Calculations with PET-OMat-S in UPET are used, one candidate at a time, to find which of 11 point defects in crystals that contain aluminium reaches a substitution energy of 5.0 eV, allowing 0.2 eV. Earlier calculations have already provided the change in volume per atom of every candidate, summarised in the table that follows.

```
candidate,crystal structure,defect,change in volume (%)
InAlN2,P3m1,"Fe-doped, +1.6% biaxial strain in the (0001) plane, cell of 36 atoms",0.1
Al4CuIr,R-3m,"Ag-doped, cell of 24 atoms",1.2
GaAlN2,Cm,"Cd-doped, cell of 36 atoms",2.9
Al2CuRu,P4/mmm,"Cd-doped, cell of 32 atoms",1.7
ZnAlGaSe4,I-4,"Cd-doped, cell of 35 atoms",1.0
ScAl2InS6,R3,"Ga-doped, cell of 40 atoms",0.4
AlCuS2,I-42d,"Si-doped, cell of 32 atoms",-0.7
Al3InO6,R3,"Pb-doped, cell of 40 atoms",5.3
AlBN2,P-4m2,"Zn-doped, cell of 32 atoms",0.7
Al3Ga2Sb5,R3m,"Ge-doped, cell of 30 atoms",-1.4
ZnAl2,P-3m1,"Ni-doped, −3% biaxial strain in the (0001) plane, cell of 27 atoms",-2.1
```

Earlier results for point defects in crystals that contain aluminium point to a tendency for the substitution energy to be higher when the change in volume per atom is larger, and the search makes use of this.

Starting with Zn-doped AlBN2, the calculation gives 3.5 eV. That is too low, so a crystal with a larger change in volume per atom is chosen next: Cd-doped Al2CuRu, whose change in volume per atom is 1.7 %. It gives 1.7 eV. For Cd-doped Al2CuRu the result departed from the target against expectation, showing that the change in volume per atom is only part of the picture. The search carries on from here. Since the result lies below the target, the next candidate should have a larger change in volume per atom. The crystal Pb-doped Al3InO6, with 5.3 %, gives 7.8 eV. By a linear estimate from the last two results, the target corresponds to a change in volume per atom near 3.6 %. The closest remaining candidate is Cd-doped GaAlN2 (2.9 %), which yields 5.1 eV. The value is close enough to the target of 5.0 eV, so the search ends with this crystal.